Which strain along [010] under uniaxial stress gives Ni7PtSi8 (Cm) the uniaxial stress I wanted

The question is at which strain along [010] under uniaxial stress the uniaxial stress of Ni7PtSi8 (Cm) reaches −1.92 GPa, within 0.20 GPa. I answered it with PBE calculations in VASP 6.6.1. The only settings I can do runs at are -3, -1.5, +1.5 and +3 %.

At −1.5 % the first calculation gives −1.23 GPa.

The result so far is too high, and more stretching needs more tensile stress. That points to −3 %, and the run there gave −1.86 GPa. Since this is within the tolerance, I ended the search here.